Searching crystals of four elements for a target shear modulus

The aim is to find which of 14 crystals of four elements has a shear modulus of 52.4 GPa to within 4.0 GPa. Candidates are taken one at a time and calculated with PBEsol in VASP 6.6.1. The table below gives the formation energy for each candidate, taken from earlier calculations.

| candidate | structure | formation energy (eV/atom) |
|---|---|---|
| YScAlN3 | P3m1 | -1.634 |
| MgZnHgO3 | P3m1 | -1.431 |
| Ca6SiGeO2 | P4/mmm | -1.593 |
| Sr2NiMoO6 | Fm-3m | -2.324 |
| MgZn2Te2Se | I-4m2 | -0.588 |
| YBi2ClO4 | P4/mmm | -2.141 |
| YGa2InN4 | P2/m | -0.463 |
| ZnAlAsS | R3m | -0.620 |
| SrHfAl2O6 | P4/mmm | -3.055 |
| GaCoAgAu | P4mm | -0.024 |
| MgSiSbAs | I2_12_12_1 | -0.126 |
| Cs2PdPt2S4 | C2/m | -0.795 |
| Sc3Al2InN6 | P31m | -1.360 |
| Al4SbAs2P | I-4 | -0.360 |

In crystals of four elements, as earlier results show, the shear modulus mostly decreases as the formation energy becomes higher. This served as our guide in the search.

We start with YScAlN3, which gives 122.7 GPa. Too high, so we move to a higher formation energy. The candidate GaCoAgAu has -0.024 eV/atom and gives 41.7 GPa. The next candidate is chosen with a straight line through the last two results, which meets the target at a formation energy of about -0.237 eV/atom. This is closest to MgSiSbAs (-0.126 eV/atom), which gives 22.3 GPa. The result for MgSiSbAs moved away from the target, against the rule of thumb, so the formation energy is not all that counts. We continue the search. Since the value is too low, the next choice is Cs2PdPt2S4, with a lower formation energy of -0.795 eV/atom. Its result is 9.9 GPa. Cs2PdPt2S4 did not behave as the rule of thumb predicts, so the formation energy is not all that counts. The search continues from here. To bring the value up, we take Ca6SiGeO2, which has a lower formation energy (-1.593 eV/atom). This gives 54.2 GPa. This crystal therefore meets the requirement, which completes the search after five runs.